To find the biaxial strain in the (001) plane that gives FeNiPt2 (P4/mmm) an in-plane stress of 2.43 GPa (within 0.50 GPa), we ran a series of r2SCAN calculations in the unnamed code. For this question, the choice is limited to -1.5, -0.75, +0.75 and +1.5 %, since those are the only settings at which runs are possible.

At -1.5 %, the result is -5.17 GPa. The current value is too low, and more stretching needs more tensile stress. This points to +0.75 % as the next setting. The run gives 2.19 GPa. This falls inside the tolerance, so no further runs are needed. In total the search took two runs.